# The pressure at which TiGeO4 (F-43m) reaches a target change in volume per atom

The change in volume per atom of TiGeO4 (F-43m) is to be brought to −3.81 %, within 0.30 %, by adjusting the pressure. Each setting is calculated with MACE-MPA-0+D3(BJ) using MACE. Calculations are available only at the following settings: 1.5, 3, 4.5 and 6 GPa.

The first run, at 1.5 GPa, gives −1.57 %.

With the first value too high at an end of the available range, all remaining settings lie on one side of it. Next comes 4.5 GPa, at which the result is −4.29 %.

Since the target falls between the values at 1.5 GPa and 4.5 GPa, 3 GPa is tried next. It gives −2.99 %.

Neither 3 GPa nor 4.5 GPa, which are neighbouring settings, gives a result within the tolerance, although the target of −3.81 % lies between their values. The better of the pair is 4.5 GPa, giving −4.29 %. Interpolating linearly, the target would be met at about 3.9 GPa.

All of the runs mentioned so far are collected below, in the sequence in which they were made.

```
pressure (GPa)  change in volume (%)
1.5                            −1.57
4.5                            −4.29
3                              −2.99
```